Which of 10 films that contain cadmium has a band gap of 3.687 eV, within 0.100 eV? The band gap is calculated with r2SCAN+D3(BJ) in the unnamed plane-wave code, one candidate at a time.

We begin from earlier calculations, which give the following mean nearest-neighbour distance for the candidates.

| candidate | crystal structure | film | mean nearest-neighbour distance (Å) |
|---|---|---|---|
| ScInCdO4(11-20) | R3m | 8.5 Å | 2.080 |
| BaCdPF(100) | P4/nmm | 10.9 Å | 2.584 |
| Sc2CdCu3Si3(10-10) | – | 11 Å, Cd at the surface | 2.526 |
| HfCd(110) | P4/nmm | 6.4 Å | 3.014 |
| CdCN2(11-20) | R-3m | 15.9 Å | 1.496 |
| CdF2(110) | fluorite | 9.5 Å | 2.285 |
| CdSO4(100) | Pmn2_1 | 13.0 Å | 1.601 |
| ZnCd2Se2S(100) | I-4m2 | 8.4 Å | 2.453 |
| ZnCdSeS(11-20) | R3m | 12.0 Å | 2.396 |
| Zn4CdTe4Se(100) | Imm2 | 4.3 Å | 2.517 |

For films that contain cadmium, earlier results show that mean nearest-neighbour distance and band gap mostly move in opposite directions: a larger mean nearest-neighbour distance usually means a smaller band gap. The choice follows from this.

1. For the first candidate, HfCd(110), the calculation gives 0.000 eV.
2. Since the value is too low, we choose CdSO4(100), whose mean nearest-neighbour distance is smaller, at 1.601 Å. Its result is 3.635 eV.

This crystal meets the target of 3.687 eV within the tolerance, so it is the one we wanted.